The task is to find, among 11 crystals of space group Pm, a crystal whose density of states near the Fermi level is 0.107 states/eV per atom, with a tolerance of 0.010 states/eV per atom. Each candidate is calculated in turn using PBEsol in GPAW. Earlier calculations give the mean nearest-neighbour distance for every candidate, as set out in the following table.

```
candidate   mean nearest-neighbour distance (Å)
Ni3PdSn4                                 2.5474
ZrNb3Si4                                 2.5192
HfTi2MoSi4                               2.4836
Si6GeC                                   2.1485
Ni2PdPtSi4                               2.3251
Ti2NiWSi4                                2.3804
HfTi2TaSi4                               2.4978
Zn3Pt3Sn2                                2.6237
CoNi2RuGe4                               2.3584
Zr2CoCu                                  2.6266
Zr2TiMoSi4                               2.5194
```

Within crystals of space group Pm, earlier calculations suggest that a larger mean nearest-neighbour distance usually comes with a higher density of states near the Fermi level. That tendency guides which candidate is tried next. The first candidate is Zr2CoCu, whose density of states near the Fermi level comes out as 0.897 states/eV per atom. Since the value exceeds the target, the next candidate should have a smaller mean nearest-neighbour distance. This is Si6GeC, at 2.1485 Å, which yields 0.104 states/eV per atom. Since this agrees with 0.107 states/eV per atom, the crystal sought has been found, after two runs.